The question is at which biaxial strain in the (001) plane the volume per atom of AgCl (rock salt) reaches 19.508 Å³, within 0.030 Å³. Calculations with LDA in Quantum ESPRESSO answer it. The permitted settings are -1, 0, +1 and +2 %. Runs at other settings are not possible.

Run one is at 0 %. It gives 19.140 Å³. The result up to now is too low. The relevant fact is that stretching a crystal usually gives it more volume. This points toward +1 %. At +1 % the value is 19.313 Å³.

A linear estimate from the last two runs puts the target near +2.1 %. The run is made at +2 %, the closest setting. The result is 19.495 Å³. This lies within the tolerance, and the search ends.